The question was at which strain along [0001] under uniaxial stress the band gap of Ga2O3 (R-3c) reaches 4.276 eV, within 0.009 eV. We answered it with HSE06@PBE calculations in GPAW. Structure relaxation had been done in advance, with PBEsol. Only the settings -2, -1, 0, +1 and +2 % were available for the runs.

The search began at 0 %. The result was 4.397 eV.
Because the value was too high and one run gave no direction, we made a second run at +1 %. It came out at 4.346 eV.
Drawing a straight line through the last two results put the target near +2.4 %. The closest setting we could use was +2 %. It gave 4.281 eV.
It lay within the tolerance, and the search stopped there.